The question addressed is which of 12 films with (100) faces reaches a work function of 4.0 eV, within 0.1 eV. The work function is obtained candidate by candidate from PBE calculations in VASP.

The candidates and their mean nearest-neighbour distance, as known from earlier calculations, are given in the table below.

| candidate | crystal structure | film | mean nearest-neighbour distance (Å) |
|---|---|---|---|
| TaMo(100) | Cmmm | 6.5 Å | 2.6518 |
| AlNi3Si2(100) | – | 8 Å, Al at the surface | 2.3035 |
| TiMo(100) | Cmmm | 9.5 Å | 2.6203 |
| YSc2In2N5(100) | C2/m | 14.2 Å | 2.2266 |
| VO2(100) | P4_2/mnm | 11.5 Å | 1.8587 |
| CoB(100) | Pnma | 5.2 Å | 1.9005 |
| TaNbTeC(100) | Imm2 | 8.0 Å | 2.3126 |
| CoNiSi2(100) | Pmn2_1 | 4.7 Å | 2.2436 |
| Ni3Cu(100) | I4/mmm | 7.1 Å | 2.4489 |
| WSi2(100) | I4/mmm | 9.7 Å | 2.5743 |
| ZrNiSi2(100) | Pmn2_1 | 9.7 Å | 2.4406 |
| FeCoNi(100) | Imm2 | 5.0 Å | 2.4013 |

In earlier results for films with (100) faces, the crystals with a larger mean nearest-neighbour distance mostly have a smaller work function. The search makes use of this.

The search begins with CoNiSi2(100), which gives 4.8 eV. This is too high, so a crystal with a larger mean nearest-neighbour distance is taken next. The choice is WSi2(100), with a mean nearest-neighbour distance of 2.5743 Å, and it gives 4.9 eV. Against the expected tendency, WSi2(100) gives a value further from the target. This shows that the mean nearest-neighbour distance alone does not determine the outcome, and the search proceeds. As the result exceeds the target, the next candidate should have a larger mean nearest-neighbour distance. TaMo(100), at 2.6518 Å, is chosen and yields 3.9 eV. This crystal therefore meets the target of 4.0 eV, and the search concludes after three runs.